We search 12 crystals that contain tantalum for a volume per atom of 9.7 Å³, within 0.5 Å³, calculating one candidate after another with PBE as implemented in the unnamed plane-wave code.

We already know the mean atomic mass of each candidate, collected in the table below.

```
candidate  structure  mean atomic mass (u)
TaC3       ReO3 type                 54.25
TaAs          P4/mmm                127.94
Ta2Ag           R-3m                156.59
TaH3Br         Pm-3m                 52.78
TaN           P6/mmm                 97.48
Ta2N           P-31m                125.30
Ta2Ru          P-62m                154.32
Ta3Br         P4/mmm                155.69
Ta3Br2          R-3m                140.53
TaPb       rock salt                194.07
HfTaN3            Cc                 80.29
TaH5            Immm                 31.00
```

Looking at earlier results for crystals that contain tantalum, a higher mean atomic mass usually comes with a larger volume per atom. The search makes use of this.

1. First up is TaH3Br, which gives 11.0 Å³.
2. Since the result is above the target, the next candidate should have a lower mean atomic mass. We pick TaH5 (31.00 u), which gives 9.7 Å³.

So this crystal is the one sought, found in two runs.